Dependence of the refractive index at 589 nm with excitons of SiO2 (P6_3/mmc) on share of Si replaced by Ti

The aim is to find the share of Si replaced by Ti at which the refractive index at 589 nm with excitons of SiO2 (P6_3/mmc) reaches 1.791, within 0.020. This is determined by calculations with G0W0+BSE in VASP. The crystal structures were relaxed beforehand with HSE06, a different method from the one used for these values. No settings other than 0, 25, 50, 75 and 100 % are accessible to calculation.

At 75 %, the first run yields 1.691.

This value is too low, and a single run does not show which way to go. A second run is therefore made at 25 %, giving 1.538.

The last step went the wrong way, so the next run is made on the other side, at 100 %. It gives 1.788.

This satisfies the tolerance. In total the search comprised three runs.